Calculations with PBEsol, carried out in Quantum ESPRESSO, are used to find the pressure at which Sc (hcp) has a Fermi velocity of 2.744 ×10⁵ m/s, to within 0.010 ×10⁵ m/s. At settings other than 0, 2, 4 and 6 GPa, no runs could be done.

The calculation at 0 GPa serves as a starting point and gives 2.452 ×10⁵ m/s. Since the search began at an end of the range and the result there is too low, only one side of the range is left to examine. The calculation at 4 GPa gives 2.654 ×10⁵ m/s.

A straight line fitted through the two latest points meets the target near 5.8 GPa. The closest setting available, 6 GPa, yields 2.743 ×10⁵ m/s. With this value the tolerance is met, and the search is complete.